This search uses PBEsol in GPAW to find the strain along [100] under uniaxial stress at which Mg2SiGeN4 (Pc) reaches a band gap of 3.36 eV within 0.01 eV. Keep in mind that the search is limited to the settings 0, +1.2, +2.4 and +3.6 %, because runs can only be carried out at these.

At +3.6 %, the starting point, the calculation yields 3.29 eV. With the starting setting at one extreme and its result too low, the remaining options all lay in one direction. Following that direction, +1.2 % was run next and gave 3.40 eV. Assuming the result changes linearly through the last two runs, the target lies at about +2.1 %. Using the nearest possible setting, +2.4 %, we obtain 3.35 eV. The value is within the tolerance, which completes the search after three runs.